### Finding the biaxial strain in the (001) plane at which ReSeS (P-1) reaches a target minimum direct gap

We want a minimum direct gap of 1.08 eV for ReSeS (P-1), within 0.02 eV. The setting to change is the biaxial strain in the (001) plane. All runs are PBE+D3(BJ) calculations in GPAW. Only a fixed set of settings can be used. These are -2, -1, 0, +1 and +2 %.

Our first calculation is at 0 %. It yields 1.20 eV. The value is too high. We do not yet know the direction, so a second run is made at -1 %. The result is 1.30 eV. By a straight line through the last two runs, the target lies near +1.2 %. The nearest setting is +1 %. It yields 1.09 eV. The result lies within the tolerance of the target value. We stop.